Which pressure gives H5C9SClO (P-1) the volume per atom I want

I wanted the pressure at which H5C9SClO (P-1) has a volume per atom of 9.9 Å³, to within 0.1 Å³. To find it, I ran r2SCAN+D3(BJ) in the unnamed code. I have 0, 0.5, 1 and 2 GPa to choose from when setting up runs, and nothing in between.

At 0.5 GPa the result is 10.6 Å³. The result so far is too high. Since pressure lowers the volume per atom, I moved to 1 GPa, which gives 10.3 Å³. By a straight line through the two latest results the target lies at about 1.67 GPa. At 2 GPa, the closest available, I get 9.9 Å³. This meets the target of 9.9 Å³ within the tolerance, and I stopped after three runs.